## Looking through crystals of space group Pm-3m for a crystal of the right density of states near the Fermi level

Among 11 crystals of space group Pm-3m, the goal is a density of states near the Fermi level of 0.11 states/eV per atom, within 0.02 states/eV per atom. Candidates are calculated individually with rSCAN using GPAW 26.7.0. Earlier calculations give the volume per atom for every candidate, listed below.

| candidate | volume per atom (Å³) |
|---|---|
| Te | 32.37 |
| Sn | 28.62 |
| Sb | 29.60 |
| As | 19.99 |
| S | 16.94 |
| YB6 | 9.71 |
| YGa6 | 28.92 |
| LaB6 | 10.18 |
| In | 28.02 |
| YC6 | 9.31 |
| Se | 22.24 |

Earlier results for crystals of space group Pm-3m suggest that a larger volume per atom usually goes with a higher density of states near the Fermi level, and we use that to guide the choice.

I started with Te, whose density of states near the Fermi level comes out as 0.54 states/eV per atom. Since the result is too high, I moved to a crystal with a smaller volume per atom, namely YB6 (9.71 Å³), which gives 0.12 states/eV per atom. So this is the one, and the search ends after two runs.